Which of 12 crystals that contain manganese has a density of 6.5 g/cm³, within 0.3 g/cm³? We answer this by calculating the density of one candidate after another with PBEsol in VASP.

The table below gives the known mean atomic mass for every candidate.

\begin{tabular}{lrr}
\hline
candidate & structure & mean atomic mass (u) \\
\hline
Mn4Sn2CN & P-3m1 & 60.4 \\
MnAu3 & Cmmm & 161.5 \\
MnCrAsP & P3m1 & 53.2 \\
MnSiN2 & Pna2\_1 & 27.8 \\
VMn4Cr2W & R-3m & 69.8 \\
MnNi2Pt & Pmmm & 91.9 \\
Ca3Mn2O7 & Cmcm & 28.5 \\
Mn3Ge2Sn & P6/mmm & 71.5 \\
CaMnCoP2 & I-4m2 & 43.2 \\
MnCo2Sb & Heusler & 73.6 \\
Mn2CuSbSe4 & Cm & 76.4 \\
TiMnIn2Te4 & I-42m & 105.4 \\
\hline
\end{tabular}

Earlier results for crystals that contain manganese show that those with a higher mean atomic mass mostly have a higher density. This guides the choice of candidates.

Mn3Ge2Sn is calculated first and gives a density of 7.7 g/cm³. Being above the target, the result calls for a lower mean atomic mass. The next candidate, Mn4Sn2CN at 60.4 u, gives 8.3 g/cm³. With Mn4Sn2CN, the result departs further from the target, contrary to expectation. Factors other than the mean atomic mass therefore matter, and we continue. Being above the target, the result calls for a lower mean atomic mass. The next candidate, CaMnCoP2 at 43.2 u, gives 5.1 g/cm³. A straight line through the two most recent results meets the target at a mean atomic mass near 50.7 u. The nearest remaining candidate, MnCrAsP with 53.2 u, gives 6.5 g/cm³. The search is thus complete after four runs, with this crystal as the result.